# HfMoN2 (P-6m2): lattice parameter a against pressure

The target is a lattice parameter a of 2.9157 Å for HfMoN2 (P-6m2), within 0.0020 Å. The setting to vary is the pressure. Each run uses r2SCAN in GPAW 26.7.0. Runs are possible only at 0, 5, 10 and 15 GPa.

The calculation at 0 GPa comes first. It gives 2.9480 Å. The value so far is too high. We know that pressure usually shortens the lattice parameters. So the next setting is 5 GPa. It gives 2.9312 Å. A straight line through the last two runs reaches the target at about 9.6 GPa. The nearest available setting is 10 GPa. It gives 2.9155 Å. The value lies within the tolerance, so we stop.